Finding a crystal with a set band gap among crystals that contain oxygen

Among 10 crystals that contain oxygen, which reaches a band gap of 1.721 eV to within 0.100 eV? VASP 6.6.1 calculations with PBE+D3(BJ), one candidate at a time, will tell. Structures were relaxed beforehand with r2SCAN. The mean atomic mass of each candidate, known beforehand, is listed below.

| candidate | mean atomic mass (u) |
|---|---|
| Ba6GaBiO2 (P4/mmm) | 113.47 |
| KSi2BO6 (P2_12_12_1) | 20.21 |
| MgZnSiO4 (Imma) | 25.97 |
| ZnCdSiO4 (Imma) | 38.55 |
| Sr6GaBiO2 (P4/mmm) | 83.64 |
| MgGa2O4 (Imma) | 32.54 |
| MgZn2CdSi2O8 (C2/m) | 32.26 |
| Mg4ZnCdO6 (Pm) | 30.92 |
| Te6Br2O11 (Cmcm) | 57.97 |
| Ba3Sr3GaBiO2 (P-4m2) | 98.56 |

In earlier results for crystals that contain oxygen, mean atomic masses and band gaps mostly move in opposite directions: a higher mean atomic mass, a smaller band gap. The selection follows this trend.

Starting with Mg4ZnCdO6, the band gap comes out at 2.500 eV. The result is above the target. We move to a higher mean atomic mass and take ZnCdSiO4 (38.55 u), which gives 1.656 eV. ZnCdSiO4 reaches 1.656 eV, close enough to 1.721 eV, and the search ends after two runs.